## Screening crystals of three elements by effective hole mass

Among 12 crystals of three elements, which one reaches an effective hole mass of 2.569 mₑ, within 0.090 mₑ? Calculations with r2SCAN in VASP go through them one at a time. Before these calculations, the crystal structures were relaxed with LDA. Here is the minimum direct gap for each candidate, taken from earlier calculations.

| candidate | structure | minimum direct gap (eV) |
|---|---|---|
| SiSe2O6 | P2_1/c | 4.800 |
| In3As2P | Imm2 | 0.629 |
| Si3GeO8 | C2/m | 4.979 |
| In2AsP | P3m1 | 0.672 |
| SiTe2O6 | P2_1/c | 4.178 |
| Si2N2O | Cmc2_1 | 5.695 |
| Sc2SeO2 | I-4m2 | 1.294 |
| Mg3ZnSe4 | P4/mmm | 1.384 |
| SrSnS2 | P2_1/c | 1.526 |
| ScAlO3 | R3c | 5.548 |
| ScNbO4 | P-4m2 | 2.672 |
| BaSnS2 | P2_1/c | 2.144 |

In earlier results for crystals of three elements, a larger effective hole mass mostly came with a larger minimum direct gap, so the minimum direct gap serves as a guide.

The first candidate is SiTe2O6, with an effective hole mass of 1.484 mₑ.

Below target. Next is Si2N2O, chosen for its larger minimum direct gap (5.695 eV), and it gives 2.507 mₑ.

This is the crystal we were looking for, found after two runs.